This search looks for an effective electron mass of 0.280 mₑ, within 0.030 mₑ, among 13 crystals of space group Pm, calculating one candidate at a time with r2SCAN in GPAW. The table lists the band gap for each candidate, taken from earlier calculations.

| candidate | band gap (eV) |
|---|---|
| Zn4SeS3 | 2.4 |
| Mg2BeCd2HgS6 | 2.1 |
| Zr3Si4SnS2O14 | 2.3 |
| Al6Sb3As2P | 1.0 |
| YScIn2N4 | 1.6 |
| Ta3VO10 | 1.7 |
| Si3GeC2N8 | 2.0 |
| Mg3ZnCd2O6 | 1.4 |
| Cd5TeSe3S | 0.7 |
| Cd6TeSe3S2 | 0.8 |
| ScAlGaInAs4 | 1.0 |
| Lu3InO6 | 2.6 |
| YScInN3 | 1.6 |

The choice draws on earlier results for crystals of space group Pm: there, a larger band gap usually comes with a larger effective electron mass. First calculated is Ta3VO10: 2.588 mₑ. This is too high, so the next candidate has a smaller band gap: Cd5TeSe3S, at 0.7 eV. It gives 0.097 mₑ. By a linear estimate from the last two results, the target lies near a band gap of 0.8 eV. The closest candidate left is Cd6TeSe3S2 (0.8 eV), which yields 0.105 mₑ. The value falls short of the target, which points to a larger band gap. Al6Sb3As2P, with 1.0 eV, gives 0.207 mₑ. This is too low, so the next candidate has a larger band gap: Mg3ZnCd2O6, at 1.4 eV. It gives 0.261 mₑ. This crystal fits the target, and no further candidates are needed.